Calculations with AM05 in VASP 6.6.1 are made one candidate at a time, to find which of 11 elemental crystals has a Drude plasma energy of 9.396 eV, within 0.300 eV. Previous calculations supply the volume per atom for all of the candidates, collected here.

| candidate | volume per atom (Å³) |
|---|---|
| Sr (bcc) | 52.564 |
| Tc (hcp) | 13.893 |
| Ag (fcc) | 16.641 |
| Ir (fcc) | 13.982 |
| Li (fcc) | 20.800 |
| Hf (hcp) | 21.558 |
| Os (hcp) | 13.791 |
| Rh (fcc) | 13.409 |
| Ta (bcc) | 17.627 |
| Al (fcc) | 16.081 |
| Mo (bcc) | 15.292 |

A useful pattern holds for elemental crystals in earlier results: a larger volume per atom mostly comes with a lower Drude plasma energy. A calculation for Rh opens the search and yields 10.274 eV. Too high, then. Next is Ag, whose volume per atom of 16.641 Å³ is larger, and it yields 9.216 eV. That matches the target of 9.396 eV, so this crystal is the one sought.